Log: screening crystals of space group Pm-3m by Young's modulus

Question for this entry: which of the 12 crystals of space group Pm-3m reaches a Young's modulus of 75.99 GPa (within 10.00 GPa)? Each candidate gets its own SevenNet-0 calculation in SevenNet.

The volume per atom for every candidate is known from previous runs. Here they are:

| candidate | volume per atom (Å³) |
|---|---|
| Ca3GeS | 29.174 |
| V4N | 11.695 |
| Zr3VC4 | 12.347 |
| Ca3GeAs | 33.629 |
| Na3AuO | 19.971 |
| HfTa3C4 | 11.504 |
| Ca3PF3 | 21.664 |
| Ca3MgSe4 | 25.136 |
| Sc3TiN4 | 11.001 |
| ZrHf3N4 | 11.838 |
| Lu3InS4 | 20.472 |
| Pb4SeS3 | 27.849 |

For crystals of space group Pm-3m, earlier results suggest that when the volume per atom is larger, the Young's modulus is mostly lower. That guides my next pick.

1. I started with ZrHf3N4 and got 260.56 GPa.
2. That is too high, so next is a crystal with a larger volume per atom: Ca3PF3, at 21.664 Å³. It gives 79.25 GPa.

This is within tolerance, so the search ends here after two runs.